Tuning BaSrZrTiO6 (Pmm2) to a chosen band gap by varying the strain along [001] under uniaxial stress

For BaSrZrTiO6 (Pmm2), we look for the strain along [001] under uniaxial stress at which the band gap comes to 3.79 eV within 0.01 eV. All runs use HSE06 and are done in VASP 6.6.1. Before these calculations, all structures had been relaxed with PBEsol. Runs can be done at -2.4, -1.6, -0.8 and 0 %, but not at any setting in between or beyond.

Our starting point is -2.4 %, which gives 3.76 eV. The value from the first run, taken at one end of the settings, is too low. Settings on one side are all that is left to try. Next comes -0.8 %, giving 3.81 eV. A linear estimate from the last two runs points to about -1.44 %. We use -1.6 %, the nearest setting we can run, and obtain 3.79 eV. That is close enough to the target of 3.79 eV, so the search ends after three runs.

The runs discussed so far are summarised below in the order they were done.

```
strain (%),band gap (eV)
-2.4,3.76
-0.8,3.81
-1.6,3.79
```